We looked for the share of Pd replaced by Ir at which the mean nearest-neighbour distance of NiPdSi (P-62m) comes to 2.3244 Å, allowing a tolerance of 0.0020 Å. Each run used r2SCAN in VASP. Bear in mind that we can only look at 0, 33.3, 66.7 and 100 %, since those are the settings for which runs can be done here.

At 66.7 %, the starting point, the result is 2.3090 Å. The value is below the target. With only one point the direction is not yet known, so we tried 100 % next and got 2.3057 Å.

That step took the value the wrong way. A run on the other side, at 0 %, yields 2.3556 Å. Since the runs at 0 % and 66.7 % bracket the target, we tried 33.3 %, which lies between them, and obtained 2.3231 Å. That meets the target within the tolerance, which ends the search after four runs.

For reference, here are the runs from this entry in the order in which they were done.

| share replaced (%) | mean nearest-neighbour distance (Å) |
|---|---|
| 66.7 | 2.3090 |
| 100 | 2.3057 |
| 0 | 2.3556 |
| 33.3 | 2.3231 |